This section determines the strain along [110] under uniaxial stress that brings the density of GeO2 (rutile) to 6.105 g/cm³ within 0.004 g/cm³. The calculations use rigid-ion Morse in LAMMPS 22 Jul 2025. The calculations cover only the settings -0.75, 0, +0.75 and +1.5 %.

We begin at 0 % and obtain 6.159 g/cm³.

So far the value is too high. Given that stretching a crystal usually lowers its density, the search turns to +0.75 %, where the calculation yields 6.131 g/cm³.

A linear estimate from the last two runs places the target near +1.45 %. We run at +1.5 %, the closest available setting, and obtain 6.103 g/cm³.

The result is close enough to the target of 6.105 g/cm³, so no further run is needed.